Objective: find the strain along [001] under uniaxial stress at which the volume per atom of ZnSnP2 (I-42d) reaches 22.85 Å³, within 0.01 Å³. Method: HSE06 calculations in the unnamed code. Calculations can be carried out for -0.8, 0, +0.8 and +1.6 % only, and at no other setting.

At 0 %, the first result is 22.79 Å³. The current value is too low. Since stretching a crystal usually gives it more volume, the next run uses +1.6 %. It gives 22.92 Å³. A straight line through the last two runs reaches the target at about +0.74 %. The nearest available setting is +0.8 %, which gives 22.85 Å³. This satisfies the tolerance, so no further runs are needed. Total: three runs.